**Locating a crystal with a given maximum gap near the Fermi level among silicon-doped crystals**

Using the unnamed code with r2SCAN+D3(BJ), we calculate the maximum gap near the Fermi level of 11 silicon-doped crystals, one at a time, looking for a value of 0.97 eV within 0.05 eV.

Earlier calculations give the distance to the site's neighbours of each candidate, as listed in the table below.

| candidate | crystal structure | defect | mean distance to neighbours (Å) |
|---|---|---|---|
| ZnGeN2 | Pna2_1 | Si-doped, cell of 32 atoms | 2.2485 |
| Sb2TeSe2 | R3m | Si-doped, cell of 35 atoms | 2.8156 |
| AlGa5In2Se8 | P3m1 | Si-doped, cell of 64 atoms | 2.3944 |
| Al5As2P3 | I-4m2 | Si-doped, cell of 50 atoms | 2.3618 |
| Sb2Te2Se | R-3m | Si-doped, cell of 35 atoms | 2.6717 |
| HfS3 | P2_1/m | Si-doped, cell of 32 atoms | 2.7764 |
| AlGa3P4 | P-4m2 | Si-doped, cell of 32 atoms | 2.3839 |
| Bi2Te2S | R-3m | Si-doped, cell of 35 atoms | 2.9719 |
| In3CuP2Te2 | P-4m2 | Si-doped, cell of 32 atoms | 2.5425 |
| GeS2 | P4_2/nmc | Si-doped, cell of 24 atoms | 2.1518 |
| ZnGeAs2 | I-42d | Si-doped, cell of 40 atoms | 2.3624 |

In earlier results for silicon-doped crystals, crystals with a larger distance to the site's neighbours have usually had a smaller maximum gap near the Fermi level. The search makes use of this trend.

The search begins with Si-doped In3CuP2Te2, for which the result is 0.49 eV.

The result is below the target, so we move to a crystal with a smaller distance to the site's neighbours. We choose Si-doped Al5As2P3 (2.3618 Å), which gives 1.77 eV.

From a straight line through the two most recent results, we need a distance to the site's neighbours of about 2.4747 Å. Si-doped AlGa5In2Se8, with 2.3944 Å, is the closest of the remaining candidates and gives 0.96 eV.

The target of 0.97 eV is met within the tolerance, so this is the crystal we wanted.